At which share of Ge replaced by Sn does the lattice parameter c of SiGe3O8 (P2/m) come to 8.95 Å, within 0.04 Å? This question is addressed by MACE-MPA-0 calculations performed with MACE. The search is restricted to the discrete settings 0, 33.3, 66.7 and 100 %.

The search begins at 0 %, where the value is 8.85 Å. Because the first run, performed at the limiting setting, fell short of the target, the search is confined to one side, and 33.3 % is evaluated next, yielding 9.06 Å. Neither of the neighbouring settings 0 % and 33.3 % reproduces 8.95 Å within the tolerance, although their results lie on either side of it. The closest value, 8.85 Å, is that of 0 %. A linear estimate between the two places the target at about 16 %.